## The thickness of a film with (11-20) faces at which Si3C (P3m1) reaches a given surface energy

At which thickness of a film with (11-20) faces does the surface energy of Si3C (P3m1) reach 1.02 J/m², within 0.02 J/m²? Calculations with PET-OMAD-S in UPET 0.3.1 answer this. We are restricted to the settings 5.1, 6.8, 8.4 and 10.1 Å, since these are the only ones for which calculations can be run.

We begin at 6.8 Å and obtain 0.86 J/m². The result falls short of the target. One run cannot show the direction, so we try 8.4 Å as well and obtain 0.78 J/m². The result moved away from the target, so the next run lies on the opposite side, at 5.1 Å. It gives 1.01 J/m². This is close enough to the target, and no further run is needed.